Minimum direct gap of MgSe (wurtzite) as a function of pressure

The task is to determine the pressure that brings the minimum direct gap of MgSe (wurtzite) to 3.71 eV, allowing a deviation of 0.02 eV. Each run is an HSE06@PBE calculation in GPAW. Structural relaxation was carried out separately, with PBEsol, prior to these calculations. Consider only 0, 1.5, 3, 4.5 and 6 GPa, since runs at any other setting are not possible here.

The run at 0 GPa returns 3.57 eV. The first value is too low, and it was obtained at an end of the range. Only one direction is left. Setting 3 GPa gives 3.81 eV. A linear estimate based on the last two runs gives about 1.8 GPa. At 1.5 GPa, the nearest available setting, the result is 3.70 eV. The result is within the tolerance of the target value, so no further run is needed. The search took three runs.